# Choosing the share of Ni replaced by Pt to tune the density of Al3Ni2Ru (Cmmm)

We searched for the share of Ni replaced by Pt that brings the density of Al3Ni2Ru (Cmmm) to 8.55 g/cm³ within 0.20 g/cm³, using PBEsol in VASP 6.6.1. We can run at 0, 25, 50, 75 and 100 % and at no other setting.

A first calculation at 75 % yields 10.39 g/cm³. Since the value is too high and one run leaves the direction open, we test 50 % and get 9.23 g/cm³. A straight line through the last two runs reaches the target near 35 %. The nearest available setting, 25 %, gives 8.03 g/cm³. Between the neighbouring settings 25 % and 50 % the result passes 8.55 g/cm³, but neither lies within tolerance. The best available is 25 %, giving 8.03 g/cm³. A linear estimate places the target at about 36 %.